### Search of crystals that contain arsenic by mean nearest-neighbour distance

Task: among 13 crystals that contain arsenic, find one with a mean nearest-neighbour distance of 2.1253 Å, within 0.0300 Å. Each candidate is calculated in turn with MACE-MPA-0 in MACE. The mean atomic mass of each candidate is already known:

| candidate | mean atomic mass (u) |
|---|---|
| YSc2Al2As5 (R3m) | 60.74 |
| GaInAs2 (Cm) | 83.60 |
| ScAsO4 (I4_1/a) | 30.65 |
| Al6As2C3 (R-3m) | 31.62 |
| Al4Bi3AsO12 (R3m) | 50.09 |
| GeAs2Te2S2 (Imm2) | 77.40 |
| AlGa4Sb3As2 (Imm2) | 82.10 |
| Al2In2As3P (Pm) | 67.42 |
| NiAsP (Pca2_1) | 54.86 |
| SrNi2As2 (P4/nmm) | 70.97 |
| Fe2SbAsS2 (P-1) | 62.08 |
| AlGaAsP (Pm) | 50.65 |
| AlGaInAsP2 (Cm) | 58.07 |

We choose by mean atomic mass. For crystals that contain arsenic, a higher mean atomic mass has mostly gone with a larger mean nearest-neighbour distance.

The calculation for GaInAs2 comes first. It gives a mean nearest-neighbour distance of 2.5567 Å. Above the target. The next candidate, NiAsP, has a lower mean atomic mass of 54.86 u. It gives 2.2957 Å. Draw a straight line through the last two results. It meets the target at a mean atomic mass of about 36.10 u. So we try Al6As2C3, whose mean atomic mass is 31.62 u. It gives 2.1099 Å. This crystal fits. The search stops here.